Using TPSS in VASP 6.6.1, calculate the band gap of 15 crystals of space group Cm one by one until one comes to 1.721 eV within 0.100 eV.

From previous calculations, the mean nearest-neighbour distance of each candidate is as follows.

```
candidate    mean nearest-neighbour distance (Å)
Al6Co2RhRu3                               2.5144
In3AsPN                                   2.3634
Ta2Nb4AsP5                                2.5393
Ge3C5                                     1.7887
Mg3CdSe2S2                                2.5057
Zn3CdHg2O6                                2.0571
GaIn5As4P2                                2.5661
Al2In4As3P3                               2.4952
ScAl3O6                                   1.8180
ScGa3O6                                   1.8909
Ga3InO6                                   1.8952
Ge7Sn                                     2.5060
Sc3InO6                                   2.0610
ScIn3O6                                   2.0935
Al5As4P                                   2.4350
```

For crystals of space group Cm, a larger mean nearest-neighbour distance has mostly gone with a smaller band gap in earlier results. This guides the choice here.

1. Started with Ge7Sn. Its band gap comes out at 0.000 eV.
2. Result below target. Next candidate ScIn3O6, whose mean nearest-neighbour distance of 2.0935 Å is smaller. It gives 1.703 eV.

This is the crystal sought (target 1.721 eV). Search stopped after two runs.